We searched 15 crystals of three elements for a density of 3.44 g/cm³ within 0.20 g/cm³, running LDA in VASP on one candidate at a time. The known mean atomic mass of all candidates is given below.

| candidate | structure | mean atomic mass (u) |
|---|---|---|
| ZnPb2N2 | P-3m1 | 102 |
| LaMgO3 | cubic perovskite | 42 |
| LaPd3B | Pm-3m | 94 |
| PbZrO3 | cubic perovskite | 69 |
| BaAl9Fe2 | P6/mmm | 41 |
| ScInCu4 | F-43m | 69 |
| ZnSnN2 | P-4m2 | 53 |
| LuIO | P4/nmm | 106 |
| LaRuSi3 | I4mm | 65 |
| Li3Ti2O4 | C2/m | 20 |
| Mg2ZnO3 | P-3m1 | 27 |
| LaCuSn3 | I4mm | 112 |
| BaTiO3 | P4mm | 47 |
| ZrSiS | P4/nmm | 50 |
| ZnGeP2 | I-42d | 50 |

We relied on a trend seen earlier for crystals of three elements, where those with a higher mean atomic mass mostly also had a higher density. We started with LaMgO3, which gave 6.14 g/cm³. This was too high, so the next candidate had a lower mean atomic mass: Li3Ti2O4, at 20 u. It gave 3.58 g/cm³. This was the crystal the search had been looking for, found after two runs.